Here the task is to pick, out of 13 films that contain chromium, one whose surface energy is 1.93 J/m², within 0.07 J/m². Each candidate is run separately with MACE-MPA-0 in MACE.

For each candidate, the mean nearest-neighbour distance is available from earlier calculations:

| candidate | crystal structure | film | mean nearest-neighbour distance (Å) |
|---|---|---|---|
| CrTe(10-10) | NiAs type | 14.3 Å | 2.833 |
| Cr3Se4(001) | C2/m | 17.2 Å | 2.488 |
| TaCr3CN3(11-20) | P3m1 | 4.1 Å | 1.922 |
| Cr2WSi6(001) | C222 | 6.4 Å | 2.520 |
| NaCrSe2(11-20) | R-3m | 3.7 Å | 2.548 |
| Cr3Si(110) | Fm-3m | 4.0 Å | 2.416 |
| Li2CrO3(001) | C2/c | 4.7 Å | 1.849 |
| CrO2(001) | P4_2/mnm | 5.8 Å | 1.772 |
| ZnCrFeCo(110) | F-43m | 6.1 Å | 2.446 |
| Cr2NiTe4(001) | C2/m | 11.9 Å | 2.616 |
| Cr2WP3(11-20) | P-6m2 | 6.2 Å | 2.304 |
| CrCo2Si(110) | Heusler | 5.9 Å | 2.391 |
| CrAgTe2(11-20) | R3m | 8.2 Å | 2.688 |

Going by earlier results for films that contain chromium, those with a larger mean nearest-neighbour distance mostly have a lower surface energy. This guides which one to try. A first run on Cr2WSi6(001) yields 1.77 J/m². Since the result is below the target, I picked ZnCrFeCo(110), with a smaller mean nearest-neighbour distance of 2.446 Å, and got 1.46 J/m². That moved away from the target for ZnCrFeCo(110), so the rule based on mean nearest-neighbour distance clearly has limits. To bring the value up, Cr2WP3(11-20) is next, as its mean nearest-neighbour distance is smaller (2.304 Å). The result is 2.11 J/m². Drawing a straight line through the last two points, the target sits near a mean nearest-neighbour distance of 2.343 Å. The closest remaining candidate is CrCo2Si(110) at 2.391 Å, which gives 1.97 J/m². This crystal matches 1.93 J/m² within tolerance, which ends the search.